The question is which of 8 crystals that contain gallium has a band gap of 3.100 eV, within 0.100 eV. The band gap is calculated with r2SCAN+D4 in the unnamed plane-wave code, one candidate at a time. Earlier calculations give the formation energy of every candidate, listed below.

```
candidate          formation energy (eV/atom)
Ga2Ag2Se3S (P3m1)                      -0.121
Ga2O3 (C2/m)                           -2.140
GaInCdO4 (Imma)                        -1.806
AlGaO3 (R32)                           -2.736
Ga4AsP3 (Amm2)                         -0.498
Ga7As6P (R3m)                          -0.454
GaBPN (P-6m2)                          -0.154
GaInS2 (P6_3mc)                        -0.759
```

For crystals that contain gallium, earlier results suggest that a higher formation energy usually comes with a smaller band gap, so the choice follows that trend.

A first run on AlGaO3 yields 5.047 eV. Too high. Moving to a higher formation energy, the next candidate is GaInCdO4 at -1.806 eV/atom, giving 1.749 eV. Based on a straight line through the previous two results, a formation energy of about -2.187 eV/atom should do it. That makes Ga2O3 (-2.140 eV/atom) the best choice left, and it gives 3.099 eV. With that, the search is over, since this crystal meets the target within tolerance.